## Search over share of Ge replaced by Si for a target mean nearest-neighbour distance in Ge (diamond)

The question here is at which share of Ge replaced by Si the mean nearest-neighbour distance of Ge (diamond) reaches 2.43 Å, within 0.01 Å. We answer it with calculations using r2SCAN in the unnamed code. Calculations are available only at the following settings: 0, 12.5, 62.5, 75 and 100 %.

A first calculation at 75 % yields 2.37 Å. The result is below the target. A single run does not tell us the direction, so a second one follows at 12.5 %, giving 2.43 Å. With this result the target of 2.43 Å is met, and the search ends.